We seek the share of K replaced by Na at which the volume per atom of K4Br2O (I4/mmm) comes to 22.8 Å³, within 0.6 Å³. Each run is a calculation with PBEsol in Quantum ESPRESSO. The available runs are limited to 0, 25, 50, 75 and 100 %.

The first run, at 100 %, gives 21.5 Å³. The opening run sat at one end of the range of settings. Its value is too low. This leaves only the settings on one side. The search continues with 50 %, which yields 27.4 Å³. Since the target falls between the values at 50 % and 100 %, we try 75 %. The result is 24.4 Å³. No available setting meets the target of 22.8 Å³. The two neighbouring settings 75 % and 100 % give results on either side of it. Both miss the tolerance. The nearest result is that of 100 %, which gives 21.5 Å³. Linear interpolation places the target at about 89 %.